Among 15 crystals of space group P3m1, one is sought whose density lies within 0.30 g/cm³ of 8.00 g/cm³. Candidates are calculated one after the other, using PBE in VASP. The mean atomic mass of each candidate is already known and listed below.

| candidate | mean atomic mass (u) |
|---|---|
| Nb2WMo3 | 109.6 |
| HfTa4WC6 | 96.5 |
| CrWP2 | 74.4 |
| TaSnPbC | 129.7 |
| TaGeC2 | 69.4 |
| AlGa5Sb3As3 | 80.5 |
| MgCd7O8 | 58.7 |
| NiCu2AuSn4 | 107.2 |
| Al3BAs4 | 48.9 |
| Mg3Zn2CdTe6 | 90.1 |
| CuAgSn2 | 102.2 |
| ScGaInAs3 | 75.7 |
| AlWAs2 | 90.2 |
| ZrSi2Ge3 | 60.9 |
| Mg3ZnHg2Te6 | 108.8 |

For crystals of space group P3m1, the mean atomic mass and the density mostly rise together. Earlier results show this. The choice of the next candidate follows it.

First candidate: ScGaInAs3, with a density of 4.58 g/cm³.

The value falls short. Moving to a higher mean atomic mass, the next candidate is CuAgSn2 (102.2 u). It gives 7.88 g/cm³.

The search ends with this crystal, after two runs. Its result is within the tolerance.